**Si2GeSn3N8 (Pm): adjusting biaxial strain in the (001) plane to reach a required density**

We seek the biaxial strain in the (001) plane for which the calculated density of Si2GeSn3N8 (Pm) equals 4.996 g/cm³ within 0.010 g/cm³. All runs use PBE in VASP. The setting can take only the values -2, -1, 0, +1 and +2 %, and each run uses one of these.

The search starts at 0 %. The result there is 5.053 g/cm³. Result so far: too high. Physical basis for the next step: stretching a crystal usually lowers its density. Next setting: +1 %, giving 4.992 g/cm³. This agrees with the target of 4.996 g/cm³ to within the tolerance, which ends the search after two runs. If the runs are interpolated, the setting that gives exactly 4.996 g/cm³ is about +0.93 %.